We sought, among 10 crystals of space group P3m1, one with a density of 7.17 g/cm³, within 0.10 g/cm³. The density was calculated for one candidate at a time, using PBE+D3(BJ) in VASP. Known values of the mean atomic mass for all candidates are given in the following table.

```
candidate    mean atomic mass (u)
TiPI                           69
AgAuIBr                       128
Si5Ge4C3                       39
ZrPt3Se2S6                     86
AgSbI4                        123
Al3In3Sb2N4                    60
Hf3Ta2Se4S6                    94
TiNbMo2S8                      49
AgAuI2                        140
HfSn4Se2S8                     71
```

Guided by earlier results for crystals of space group P3m1, candidates were chosen on the basis that a higher mean atomic mass mostly goes with a higher density among them.

For HfSn4Se2S8, the first candidate, the calculated density is 5.15 g/cm³. Next, AgSbI4 was chosen for its higher mean atomic mass of 123 u, since the previous value was too low. It yields 6.10 g/cm³. Being too low, the value calls for a higher mean atomic mass. For AgAuI2, with 140 u, the result is 7.64 g/cm³. Following the linear estimate of about 135 u for the mean atomic mass, the next candidate was AgAuIBr (128 u), which yields 7.47 g/cm³. With the results in hand and the search rule applied, the wanted crystal is expected to have a mean atomic mass between 123 u and 128 u. Among the candidates not yet tried, none lies in that range, and the search therefore ends here. The closest value was found for AgAuIBr, namely 7.47 g/cm³.